At which strain along [110] under uniaxial stress does the minimum direct gap of AlGa2As3 (I-4m2) reach 1.266 eV, within 0.010 eV? We answer this with calculations using HSE06@PBE in GPAW. These calculations start from structures relaxed with PBE. Only a fixed set of settings is available. These are 0, +1, +2 and +3 %.

The first setting tried is 0 %. It yields 1.321 eV. The first run sits at one end of the available settings. Its value is too high. Settings on one side remain to be tried. Next comes +1 %, with a result of 1.261 eV. The result agrees with 1.266 eV within the tolerance. The search ends after two runs.